GeSn3Se8 (P2/m): finding the strain along [100] under uniaxial stress that gives a chosen volume per atom

For GeSn3Se8 (P2/m), the volume per atom depends on the strain along [100] under uniaxial stress. Runs with PBE+D3(BJ) in GPAW 26.7.0 are used to find where it equals 24.539 Å³, within 0.010 Å³. Calculations can be run only at the settings -1, 0, +1 and +2 %.

The search starts at 0 %, where the value is 24.637 Å³. The current value is too high. Since stretching a crystal usually gives it more volume, the setting should move accordingly. The next run uses −1 %. Its value is 24.544 Å³. The result of 24.544 Å³ at −1 % meets the target. In total, two runs were needed.